**Finding the share of S replaced by O that gives Li2S (antifluorite) the wanted lattice parameter a**

Let's find, for Li2S (antifluorite), the share of S replaced by O at which the lattice parameter a is 5.407 Å, allowing 0.050 Å either way. The calculations are done with PBEsol in ABINIT 10.8.3. Our options for the calculation are 0, 25, 75 and 100 %. Any answer has to be one of these.

Our first run is at 0 %, and it returns 5.655 Å.
Look at where we started: an end of the range, and the value was already too high. Only one direction is left, so we go to 75 %, which gives 4.884 Å.
A linear estimate from the last two runs points to about 24 %. Taking the nearest available setting, 25 %, we get 5.407 Å.
Close enough to 5.407 Å, and the search ends after three runs.